Exercise: screening films that contain tin for a chosen electron affinity

Among 13 films that contain tin, which one has an electron affinity of 5.91 eV, within 0.10 eV? I find out with PBE calculations in GPAW 26.7.0, one crystal at a time.

For each candidate, the mean nearest-neighbour distance is known from earlier work, and I collect the values in the following table.

```
candidate         crystal structure                    film  mean nearest-neighbour distance (Å)
BaSnF6(11-20)                   R-3                  11.4 Å                               2.0895
Sn2PbS3(10-10)                P-3m1                   7.2 Å                               2.6716
Si3SnC4(11-20)                 P3m1                   6.4 Å                               1.8579
CdSnO3(001)                    Pnma                  11.1 Å                               2.1122
Ge2SnTe3(010)                    Cm                   8.6 Å                               2.8671
SnPb2TeS2(11-20)               P3m1                   8.7 Å                               2.7558
GeSnO4(100)                 P-42_1m                   4.7 Å                               1.8259
Sn2SeS(11-20)                  R-3m                   8.4 Å                               2.6944
Lu3Zn2AuSn3(110)                  –  7 Å, Zn at the surface                               2.8390
Cd2SnTe3(100)                I4/mmm                   8.8 Å                               2.9028
Ge2SnN4(010)                 P2_1/m                   8.1 Å                               1.8636
Mg2Sn(111)             antifluorite                  11.8 Å                               2.8898
V2Sn3O10(001)                     –   8 Å, V at the surface                               1.9187
```

For films that contain tin, a larger mean nearest-neighbour distance has mostly gone with a smaller electron affinity in earlier results, and this guides my choice.

The first candidate is SnPb2TeS2(11-20), and its electron affinity comes out as 3.47 eV. I need a higher value, so I go to a crystal with a smaller mean nearest-neighbour distance. For GeSnO4(100), with 1.8259 Å, I get 5.87 eV. With this result I have found the crystal I was looking for.